Target mean nearest-neighbour distance for W3Mo3B2P2 (Amm2): search over biaxial strain in the (001) plane

For W3Mo3B2P2 (Amm2), we look for the biaxial strain in the (001) plane at which the mean nearest-neighbour distance equals 2.277 Å to within 0.002 Å. Each run uses PBE in SIESTA 5.4.2. The available runs cover -2, -1, 0, +1 and +2 % and no other settings.

We start at +1 % and obtain 2.267 Å. The result falls short of the target. To find the direction, we run at -1 % and obtain 2.283 Å.

From the last two runs, a linear estimate gives -0.3 %. At 0 %, the closest available setting, the result is 2.273 Å. Neither -1 % nor 0 % meets the tolerance, although the target of 2.277 Å lies between their results and the two settings are neighbours. The closest result is 2.273 Å, from 0 %. Drawing a straight line between both results gives about -0.4 % for the target.